# Finding the right strain along [010] under uniaxial stress for a target minimum direct gap of Ge2N2O (Imm2)

For Ge2N2O (Imm2), which strain along [010] under uniaxial stress brings the minimum direct gap to 4.421 eV, give or take 0.030 eV? We find out by running HSE06@PBE in GPAW 26.7.0. The crystal structures had been relaxed beforehand, using PBE. Keep in mind that the runs are limited to -3, -1.5, 0, +1.5 and +3 %.

Our first calculation is at +1.5 %, and it gives 4.037 eV. Too low so far. A second run at 0 %, to learn the direction, gives 4.178 eV. Drawing a straight line through the last two results, we expect the target at about -2.6 %. At -3 %, the nearest setting we can use, the result is 4.427 eV. That is within the tolerance, so the search ends here after three runs.